The mean nearest-neighbour distance of Ba2LaCu3O7 (Pmmm) as a function of biaxial strain in the (001) plane: locating a target value

For Ba2LaCu3O7 (Pmmm), we look for the biaxial strain in the (001) plane that gives a mean nearest-neighbour distance of 2.08 Å, accepting a deviation of 0.01 Å. The runs are done with VASP at the PBEsol level. In this protocol, the allowed settings are fixed to -3, -1.5, 0, +1.5 and +3 %. Intermediate settings cannot be run.

We start at 0 % and obtain 2.10 Å. Known from physics: stretching a crystal usually moves its atoms apart. With the current value too high, the search moves to −3 % and obtains 2.06 Å. A straight line through the last two runs reaches the target at about −1.5 %. The nearest available setting is −1.5 %, which gives 2.08 Å. That is close enough to the target, and no further run is needed.